The ionisation energy of films that contain sulfur: a search for a target value

Which crystal should we pick? The candidates are 11 films that contain sulfur. The goal is an ionisation energy of 6.23 eV, within 0.06 eV. We compute the ionisation energy of each candidate separately, with LDA in GPAW 26.7.0. The crystal structures were relaxed beforehand, with r2SCAN. The table below lists the band gap for each candidate. These values come from earlier calculations.

```
candidate,crystal structure,film,band gap (eV)
BPS4(100),I-4,10.6 Å,2.1
GeSnSeS(11-20),R3m,6.0 Å,0.8
PbSO3(010),P2_1/m,5.4 Å,3.2
CdZnS2(11-20),P3m1,7.9 Å,2.0
InBiS2(010),P2_1/m,11.1 Å,0.3
Mg2SeS(100),Pmmn,9.4 Å,0.9
Pb4Te2SeS(010),C2/m,8.8 Å,1.0
Mg3HgSe2S2(11-20),P3m1,10.4 Å,1.7
PbS(001),rock salt,14.8 Å,0.7
BaAg2SnS4(010),I222,7.1 Å,1.6
CdHgS2(100),Pca2_1,10.8 Å,1.0
```

Among films that contain sulfur, a larger band gap mostly goes with a higher ionisation energy. This guides our choice. We begin with BaAg2SnS4(010). Its calculated ionisation energy is 5.95 eV. To bring the value up, the next candidate has a larger band gap: CdZnS2(11-20) (2.0 eV). The result is 6.33 eV. From a straight line through the last two results, we expect the target near a band gap of 1.9 eV. Among those left, Mg3HgSe2S2(11-20) is nearest, with 1.7 eV. There we get 6.06 eV. After three runs, the search stops here. The results so far and the search rule point to a band gap between 1.7 eV and 2.0 eV. None of the untried candidates has a value in that range. The closest result was that of CdZnS2(11-20), at 6.33 eV.